Target: a band gap of 0.547 eV for GaB2PN2 (P3m1), within 0.010 eV. Setting: pressure. Method: PBE in FLEUR. The crystal structures were relaxed with LDA beforehand. Calculations are available only at 0, 5, 10 and 15 GPa.

We start at 0 GPa. This gives 0.626 eV.

The search began at an end of the available settings. That result exceeds the target. The next candidate is 5 GPa, on the only side left. It yields 0.543 eV. At 5 GPa, the result is 0.543 eV. This is within the tolerance. The search needed two runs.